The question here was which of the 11 crystals that contain potassium reaches a minimum direct gap of 1.12 eV to within 0.20 eV. I used r2SCAN in VASP and calculated the candidates one after the other. For the geometry of each crystal I used structures relaxed earlier with PBE.

Since the mean atomic mass was already available for all candidates, I collected it in this table.

| candidate | structure | mean atomic mass (u) |
|---|---|---|
| KF | rock salt | 29.05 |
| KI | CsCl type | 83.00 |
| KTi2BiO6 | Pmm2 | 43.98 |
| KNaNb2O6 | R3 | 34.39 |
| KAgPdBr4 | Pmmm | 81.86 |
| KScZn2F8 | Cm | 30.57 |
| KLaTi2O6 | Pmm2 | 36.97 |
| KLiTaNbO6 | R3 | 41.59 |
| KAg2AsO4 | I-42m | 49.22 |
| KBiO3 | R-3c | 59.21 |
| KNaNb2O6 | R3m | 34.39 |

For crystals that contain potassium, earlier results suggest that the minimum direct gap is mostly smaller when the mean atomic mass is higher. I used this rule to pick candidates. For KScZn2F8, the first candidate, I got a minimum direct gap of 5.18 eV. Because the result was too high, I looked for a higher mean atomic mass and chose KAgPdBr4 at 81.86 u. I got 1.21 eV. So this is the crystal I was searching for, and I stopped at this point.